**Search over biaxial strain in the (111) plane for a chosen volume per atom of Ca3In (Fm-3m)**

At which biaxial strain in the (111) plane does the volume per atom of Ca3In (Fm-3m) reach 32.49 Å³, within 0.06 Å³? I answer this with CHGNet 0.3.0 calculations in the chgnet package. Calculations can be run at -0.75, 0, +0.75 and +1.5 %, but not at values in between or beyond these.

I start at 0 %, which gives 32.35 Å³. The value so far is too low. Since stretching a crystal usually gives it more volume, I moved to +1.5 %, which gave 33.02 Å³. The target is between what 0 % and +1.5 % gave, so I go to +0.75 % in between and get 32.66 Å³. The search ends without a match. The target of 32.49 Å³ lies between the results for 0 % and +0.75 %, two neighbouring settings, but neither result is within the tolerance. The closest is 0 %, with 32.35 Å³. A straight line between the two results reaches the target at about +0.34 %.